**Finding the biaxial strain in the (0001) plane that sets the mean nearest-neighbour distance of AlGaIn2O6 (R3)**

This search looks for the biaxial strain in the (0001) plane at which the mean nearest-neighbour distance of AlGaIn2O6 (R3) comes to 2.0209 Å, within 0.0020 Å. Each run uses SevenNet-l3i5 in SevenNet 0.13.0. Only the values -1.2, 0, +1.2 and +2.4 % can be sampled in the calculations.

We start at 0 %. The result is 1.9964 Å.

The value so far is too low. We know that stretching a crystal usually moves its atoms apart. The next run therefore used +1.2 %. It gave 2.0082 Å.

The last two runs, joined by a straight line, point to about +2.5 %. At +2.4 %, the nearest available setting, the result is 2.0206 Å.

This value is close enough to the target. The search is complete after three runs.